**Search over thickness of a film with (11-20) faces for a target band gap of Be2CdHgS4 (P3m1)**

The target was a band gap of 1.59 eV, within 0.05 eV, for Be2CdHgS4 (P3m1), to be reached by choosing the thickness of a film with (11-20) faces. The calculations were done with PBEsol in GPAW 26.7.0. No runs were possible at settings other than 3.7, 5.6, 7.5 and 9.3 Å.

The first calculation was done at 3.7 Å and gave 2.55 eV. The value from the first run, made at the edge of the available settings, was too high. This left settings on one side only. 5.6 Å came next and gave 2.07 eV. Continuing the same way, the next run was made at 7.5 Å, giving 1.84 eV. Still short of the target, the search went further in the same direction, to 9.3 Å. The value there was 1.60 eV. The result matched the target of 1.59 eV within the tolerance, and no further runs were made.